Among 9 point defects in crystals that contain magnesium, the aim is to find a crystal with a substitution energy of 3.5 eV, within 0.1 eV. The calculations use PBE in VASP and treat one candidate at a time. Earlier calculations provide the change in volume per atom for every candidate, as listed in the table.

```
candidate  crystal structure                                                              defect  change in volume (%)
Mg4TeSe3                 R3m  Br-doped, −3% biaxial strain in the (0001) plane, cell of 32 atoms                   1.2
Mg2Zn5O7                 R3m                                          Ga-doped, cell of 42 atoms                   0.6
Mg3ZnO4                Pm-3m                                          Ag-doped, cell of 32 atoms                   2.2
Mg2ZnCdO4               P4mm                                          Cl-doped, cell of 32 atoms                   9.5
MgZn3O4                 P3m1                                          Ga-doped, cell of 32 atoms                   0.7
La2Mg17             P6_3/mmc                                          Zn-doped, cell of 38 atoms                  -1.2
MgF2                P4_2/mnm  S-doped, +1.5% biaxial strain in the (001) plane, cell of 24 atoms                   3.2
BaMgSe2                 R-3m                                          Bi-doped, cell of 28 atoms                   2.6
NaMgAs                P4/nmm                                          Ge-doped, cell of 24 atoms                   0.4
```

The search is guided by earlier results for point defects in crystals that contain magnesium, in which those with a larger change in volume per atom mostly also have a higher substitution energy.

Ga-doped MgZn3O4 is calculated first. Its substitution energy is -0.1 eV. The result lies below the target. The next candidate therefore has a larger change in volume per atom: S-doped MgF2, at 3.2 %, which gives 6.9 eV. A straight line through the last two results puts the target at a change in volume per atom of about 2.0 %. Of the candidates left, Ag-doped Mg3ZnO4 comes nearest (2.2 %), and it gives 3.5 eV. The crystal therefore meets the condition, and no further candidates need to be checked.